This part asks at which share of Ni replaced by Pt the lattice parameter a of Ta2Ni (I4/mcm) comes to 6.39 Å, with a tolerance of 0.01 Å. To answer this, calculations were run with r2SCAN in the unnamed code. Only a fixed set of settings is available for the runs, namely 0, 25, 50, 75 and 100 %.

At 0 %, the first calculation gives 6.19 Å. Since the first result was too low and it came from the setting at the very end of the range, the search had to move in the only direction left. This led to 25 %, which gave 6.25 Å. A linear estimate from the last two runs gives about 83 %. The next run is therefore made at 75 %, the nearest available setting, and gives 6.35 Å. Drawing a straight line through the last two results puts the target at about 95 %. The closest available setting is 100 %, and there the value is 6.39 Å. This meets the target of 6.39 Å within the tolerance, and the search ends.